## Finding a match for a given electron affinity in films that contain gallium

This memo tracks a search over 8 films that contain gallium. Target electron affinity: 3.65 eV, within 0.06 eV. Runs use PBEsol in the unnamed code, one crystal at a time. The candidates and their band gap, as found in earlier calculations, are as follows.

\begin{tabular}{lrrr}
\hline
candidate & crystal structure & film & band gap (eV) \\
\hline
AgGaS2(110) & I-42d & 18.0 Å & 1.352 \\
GaBiTeO6(11-20) & P312 & 10.4 Å & 2.051 \\
GaN(110) & zinc blende & 8.0 Å & 1.531 \\
ScGa2InN4(11-20) & P3m1 & 8.4 Å & 1.323 \\
Ga2O3(010) & Pbcn & 5.0 Å & 1.264 \\
GaAlN2(100) & P-4m2 & 14.1 Å & 2.078 \\
Ga5AsP4(010) & Cm & 5.8 Å & 0.263 \\
Li3Al2GaO6(010) & C2/m & 4.3 Å & 2.434 \\
\hline
\end{tabular}

In earlier results for films that contain gallium, band gap and electron affinity mostly move in opposite directions. A larger band gap points to a smaller electron affinity. The next candidate is picked on that basis.

Start: GaN(110), with an electron affinity of 4.27 eV.

Too high, so we look for a larger band gap. GaBiTeO6(11-20) has 2.051 eV. It gives 5.07 eV.

The run on GaBiTeO6(11-20) did not follow the band gap trend. The result moved away from the target. The search goes on. Because the last result is too high, the next choice is Li3Al2GaO6(010), a crystal with a larger band gap (2.434 eV). It gives 3.02 eV.

By a straight line through the last two results, the target lies near 2.316 eV in band gap. GaAlN2(100) is closest at 2.078 eV. It gives 3.64 eV.

The target was 3.65 eV. This crystal meets it, so the search stops.